Calculations with PBEsol in VASP serve to find the strain along [1-100] under uniaxial stress at which the volume per atom of Zr3HfCN3 (R3m) equals 11.94 Å³ within 0.01 Å³. Calculations are available only at 0, +0.5, +1 and +1.5 %.

The first run, at +1.5 %, gives 12.03 Å³. The result is too high, and because stretching a crystal usually gives it more volume, the search moves to +1 %, where the value is 12.00 Å³. A linear estimate from the last two runs puts the target near 0.00 %. The closest setting available is 0 %, which gives 11.94 Å³. This is close enough to the target, and three runs suffice.